Adjusting the pressure to reach a target band gap in HfSnO4 (P-4m2)

The task is to find the pressure at which HfSnO4 (P-4m2) has a band gap of 1.967 eV, within 0.020 eV. For this, calculations are made with PBEsol in VASP. Runs are restricted to a fixed set of settings, namely 0, 5, 10, 15 and 20 GPa.

A value of 1.860 eV is found in the first run, which is made at 0 GPa. A value that is too low was found at the first setting, which lies at the edge of the available range. All remaining candidates are on one side of it. 10 GPa is therefore chosen, and the result is 2.047 eV. A straight line through the last two runs reaches the target at about 5.7 GPa. The nearest setting available is 5 GPa, where 1.961 eV is obtained. The difference from the target, 1.967 eV, is now within the tolerance, so the search can be ended.